The question addressed is which of 12 tin-doped crystals has a substitution energy of 1.9 eV, within 0.3 eV. The substitution energy is calculated one candidate at a time with PBE in VASP. Values of distance to the site's neighbours from earlier calculations are given below for each candidate.

```
candidate	crystal structure	defect	mean distance to neighbours (Å)
MgAl	R-3m	Sn-doped, cell of 32 atoms	3.11
ScGaCu2O4	P-3m1	Sn-doped, cell of 32 atoms	2.15
Zr4AlCdC2	P-6m2	Sn-doped, −0.75% biaxial strain in the (0001) plane, cell of 32 atoms	3.19
KNbF6	P4_2/mcm	Sn-doped, cell of 32 atoms	2.00
LuSc2N3	Immm	Sn-doped, cell of 30 atoms	2.28
LiBiF6	R-3	Sn-doped, cell of 32 atoms	2.00
GaRu3	P6_3/mmc	Sn-doped, cell of 24 atoms	2.77
GaIn2Te3	P-3m1	Sn-doped, cell of 24 atoms	3.13
TaNb2CN2	P3m1	Sn-doped, cell of 24 atoms	2.42
Li4GaAu2Pb	R3m	Sn-doped, cell of 32 atoms	3.00
CaMn2Sb2	P-3m1	Sn-doped, cell of 30 atoms	2.71
CoSi2	I4/mmm	Sn-doped, −1.2% biaxial strain in the (001) plane, cell of 24 atoms	2.44
```

Earlier results for tin-doped crystals show that those with a larger distance to the site's neighbours mostly have a lower substitution energy. This trend is used to guide the choice of candidates. A first calculation was made for Sn-doped ScGaCu2O4, giving 6.5 eV. That is too high, so the next candidate should have a larger distance to the site's neighbours: Sn-doped GaRu3, with a distance to the site's neighbours of 2.77 Å. It gives 0.8 eV. A straight line through the last two results puts the target at a distance to the site's neighbours of about 2.65 Å. Of the remaining candidates, Sn-doped CaMn2Sb2 comes nearest (2.71 Å), and it gave 0.8 eV. Since the result was too low, Sn-doped CoSi2 was chosen next for its smaller distance to the site's neighbours of 2.44 Å. A value of 1.9 eV was obtained. This is the crystal that was looked for, and no further candidates are examined. In total, four runs were required.